The aim is to find, among 9 crystals of space group Cm that contain phosphorus, one with a band gap of 0.203 eV, to within 0.030 eV. The band gap is calculated with PBE in GPAW 26.7.0, one candidate at a time. The geometries used were relaxed with PBEsol in advance. Known values of mean atomic mass for all candidates are as follows.

| candidate | mean atomic mass (u) |
|---|---|
| GaIn2As2P | 80 |
| In6AsP5 | 77 |
| Ga4SbAsP2 | 67 |
| Al3InB2P6 | 34 |
| In7SbAs2P4 | 86 |
| Al5Sb2As2P | 56 |
| Al4SbAsP2 | 46 |
| AlGa5AsP5 | 50 |
| In4SbAsP2 | 90 |

For crystals of space group Cm that contain phosphorus, earlier data link a higher mean atomic mass to a smaller band gap in most cases, and this steers the selection.

First comes Al5Sb2As2P. Its band gap is 0.997 eV.

As the value is above the target, In4SbAsP2 is chosen next for its higher mean atomic mass of 90 u. It yields 0.000 eV.

Below target. Next is GaIn2As2P, whose mean atomic mass is lower, at 80 u. It returns 0.217 eV.

That matches the target of 0.203 eV within the tolerance, so this is the crystal looked for, found after three runs.